## Finding the share of Nb replaced by Zr that gives Nb3Sn (Pm-3n) a chosen distance to the site's neighbours

At which share of Nb replaced by Zr does the distance to the site's neighbours of Nb3Sn (Pm-3n) reach 3.1271 Å, within 0.0007 Å? This section answers the question with r2SCAN calculations in VASP 6.6.1. Calculations are available at 0, 4.17, 8.33 and 16.67 % and at no other settings.

At 4.17 %, the first run gives a value of 3.1227 Å. The value is below the target. With only one run, the direction is not yet known, so we try 0 % next, which gives 3.0808 Å.

The last step went the wrong way. So the next run is on the other side, at 16.67 %, and gives 3.1271 Å. Since this is close enough to 3.1271 Å, the search is complete.